We want to find, among 8 crystals that contain vanadium, a crystal with an extinction coefficient at 589 nm of 2.076, allowing 0.080 either way. The extinction coefficient at 589 nm is calculated one candidate after another with PBEsol in VASP 6.6.1. The table below lists, for each candidate, the minimum direct gap obtained in earlier calculations.

| candidate | structure | minimum direct gap (eV) |
|---|---|---|
| VTlF8 | Amm2 | 2.0 |
| CaNbVO6 | Cm | 2.6 |
| VAgO3 | R-3 | 1.4 |
| V2MoO8 | Cmm2 | 1.2 |
| VAuO3 | R-3 | 0.4 |
| LiVO3 | R-3 | 2.6 |
| Lu2NbVO8 | C2 | 2.6 |
| VCuO3 | R-3 | 0.7 |

For crystals that contain vanadium, earlier results indicate that minimum direct gap and extinction coefficient at 589 nm mostly run against each other. A larger minimum direct gap tends to mean a smaller value of extinction coefficient at 589 nm, and we let this steer the search.

Beginning with V2MoO8, we find 0.248. Since the result is too low, we choose VAuO3, whose minimum direct gap of 0.4 eV is smaller. The calculation gives 2.122. The result meets the condition, so this is the crystal sought, found after two runs.